### Screening crystals with the hcp structure for a target elastic constant C13

To find an elastic constant C13 of 160.74 GPa, within 6.00 GPa, among 10 crystals with the hcp structure, we calculate the elastic constant C13 of single candidates in turn, with PET-OMat-S in UPET. We start from values of mean nearest-neighbour distance that were already calculated for every candidate:

```
candidate  mean nearest-neighbour distance (Å)
Zr                                       3.182
Y                                        3.537
Be                                       2.204
Mg                                       3.169
Au                                       2.916
Ru                                       2.659
Os                                       2.698
Ni                                       2.476
Gd                                       3.558
Pd                                       2.775
```

A useful guide comes from earlier results for crystals with the hcp structure. Those with a larger mean nearest-neighbour distance mostly have a lower elastic constant C13, so we pick candidates with this in mind.

Starting with Au, we obtain 115.38 GPa. Too low, then, and so the next candidate should have a smaller mean nearest-neighbour distance. We take Ru (2.659 Å) and find 157.88 GPa. This crystal meets the requirement, which completes the search.